Among 13 crystals of space group I4mm, one is sought whose Debye temperature equals 327 K within 20 K. The candidates are calculated one after the other with PET-OMat-S in UPET.

Earlier calculations give the following values of mean nearest-neighbour distance for the candidates.

```
candidate   mean nearest-neighbour distance (Å)
Ce2GaSb4As                                3.160
NdIrGe3                                   2.592
Zr2NbCN2                                  2.248
VW2Si3Ge3                                 2.611
Cu2AgAuSn2                                2.724
ZrTiNbN3                                  2.155
FeCo8Se3S5                                2.222
Cu2Au2SnSb                                2.720
TiTaWC3                                   2.143
ZrTiAl6                                   2.789
CoCu3Ag                                   2.546
Fe2Ni2Ru                                  2.525
TaNbWSi6                                  2.651
```

Among crystals of space group I4mm, the Debye temperature has in earlier results mostly fallen as the mean nearest-neighbour distance rises, and the search is guided accordingly.

The first candidate is Cu2AgAuSn2, whose Debye temperature comes out as 204 K. The value is too low. Taking CoCu3Ag next, whose mean nearest-neighbour distance is 2.546 Å and thus smaller, gives 314 K. The result matches the target of 327 K within the tolerance, so this crystal is the one looked for, found after two runs.